**Finding the share of K replaced by Cs that gives KLaS2 (R-3m) its desired Debye temperature**

At which share of K replaced by Cs does the Debye temperature of KLaS2 (R-3m) reach 281 K, within 2 K? Calculations with PBEsol in VASP are used to answer this question. Calculations are available only at the following settings: 0, 33.3, 66.7 and 100 %.

An initial run is made at 33.3 %, and it gives 258 K. The result is too low. To learn which way the value moves, a second calculation is made at 100 %, which returns 233 K. The step took the value further from the target, so 0 %, on the opposite side, is tried next. It returns 281 K. The value is acceptably close to 281 K, and no further runs are required.